### Tuning the volume per atom of Na2AlCoO4 (C2/m) by strain along [001] under uniaxial stress

Calculations with PBEsol in VASP are used to find the strain along [001] under uniaxial stress that gives Na2AlCoO4 (C2/m) a volume per atom of 9.240 Å³, with a tolerance of 0.006 Å³. Runs are available at -2.4, -1.6, -0.8 and 0 % and at no intermediate or further settings.

At 0 %, the first calculation gives 9.371 Å³.

So far the result is too high. From physics, stretching a crystal usually gives it more volume. Accordingly, -0.8 % was run next, and it gave 9.327 Å³.

Drawing a straight line through the last two points puts the target near -2.38 %. The run at -2.4 %, the nearest available setting, gives 9.242 Å³.

This is sufficiently close to the target of 9.240 Å³, so the search ends after three runs.

The table below lists all runs described above in the order in which they were carried out.

| strain (%) | volume per atom (Å³) |
|---|---|
| 0 | 9.371 |
| -0.8 | 9.327 |
| -2.4 | 9.242 |